## Setting the minimum direct gap of PtSe2 (single layer) by means of the biaxial strain in its plane

I searched for the biaxial strain in its plane at which the calculated minimum direct gap of PtSe2 (single layer) equals 1.38 eV within 0.02 eV. All runs used PBE in VASP. I could run the calculations only at the following settings: 0, +1.2, +2.4 and +4.8 %.

At 0 %, the first calculation yielded 1.50 eV.

Since the first result, taken at the outermost setting, was too high, only one direction was left to explore. The next run used +2.4 % and returned 1.27 eV.

According to a linear estimate, the target lies at about +1.3 %. The run at +1.2 %, as close to this as the settings allow, gave 1.38 eV.

With this value inside the tolerance, I ended the search, having made three runs.